Our goal was a maximum zone-centre phonon frequency without LO shift of 207.9 cm⁻¹, within 0.5 cm⁻¹, for ZnSe (zinc blende). The question was which biaxial strain in the (111) plane gave this, and we found out by calculation with PBEsol in GPAW 26.7.0. We could only run calculations at -1, 0, +1 and +2 %, so we limited the search to these settings.

We started at 0 % and got 211.3 cm⁻¹. That was too high. To learn which way the value changed, we ran a second calculation at +1 %, which gave 208.7 cm⁻¹. That step was in the right direction but too short, so we continued to +2 %. It gave 206.4 cm⁻¹. The results for +1 % and +2 % lay on either side of the target of 207.9 cm⁻¹, but each was outside the tolerance. Because +1 % and +2 % were adjacent settings, the search stopped here. The nearest result came from +1 %, at 208.7 cm⁻¹. Interpolating linearly, we found that the target would be met at about +1.3 %.

The runs described so far are gathered in the following table, in the order in which they were done.

| strain (%) | max. phonon at Γ, no LO shift (cm⁻¹) |
|---|---|
| 0 | 211.3 |
| 1 | 208.7 |
| 2 | 206.4 |